This search goes through 14 crystals that contain oxygen until one reaches a volume per atom of 13.2 Å³ within 0.2 Å³. Calculations use RPBE in Quantum ESPRESSO, one candidate at a time. The mean atomic mass is available for each candidate beforehand:

```
candidate,structure,mean atomic mass (u)
YScAl2O6,R32,28.4
CdAl2O4,spinel,32.9
Li2TaSbO6,P4/m,41.3
LuNbO4,P-4m2,55.3
ZrSeO,P4/nmm,62.1
SiO2,rutile,20.0
ZrTiO4,I-4m2,33.8
NaLuO2,I4_1/amd,57.5
ScAlO3,R-3c,24.0
MgZnAl4O8,F-43m,23.3
GeSnO4,I-4m2,42.6
ZnO,rock salt,40.7
La2TeO2,I4/mmm,87.5
BaZrO3,cubic perovskite,55.3
```

Earlier results for crystals that contain oxygen show that those with a higher mean atomic mass mostly have a larger volume per atom. This guides the choice of the next candidate.

The search begins with LuNbO4, whose volume per atom is 11.5 Å³.

Below the target, so the search turns to a higher mean atomic mass. ZrSeO, at 62.1 u, yields 15.4 Å³.

From a linear estimate, the target lies at a mean atomic mass of about 58.3 u. Among the candidates left, NaLuO2 is closest with 57.5 u, giving 13.1 Å³.

This is the crystal the search was looking for.